Which of 10 crystals that contain copper has an elastic constant C11 of 199.41 GPa, within 7.00 GPa? The elastic constant C11 is calculated with PBEsol in the unnamed plane-wave code, one candidate at a time. Known volumes per atom of the candidates, from earlier calculations:

| candidate | structure | volume per atom (Å³) |
|---|---|---|
| Ta2CuRu | P4mm | 15.09 |
| CuAu7 | Fm-3m | 16.43 |
| Cu2Si | P-62m | 11.95 |
| Cu2AuSn | P3m1 | 16.38 |
| SrCuPdGe2 | I-4m2 | 18.76 |
| CuRuMo2 | P4mm | 13.96 |
| Al3CuP2Se2 | P-4m2 | 20.86 |
| TiCuAg | P3m1 | 14.92 |
| HfCuN2 | I4_1/amd | 11.24 |
| MgCuP | P6_3/mmc | 15.30 |

For crystals that contain copper, earlier results link a larger volume per atom mostly to a lower elastic constant C11. The next candidate is picked accordingly. First: CuRuMo2, giving 316.58 GPa. Too high. Next is CuAu7, whose volume per atom is larger (16.43 Å³). Result: 192.56 GPa. So this crystal is the one sought.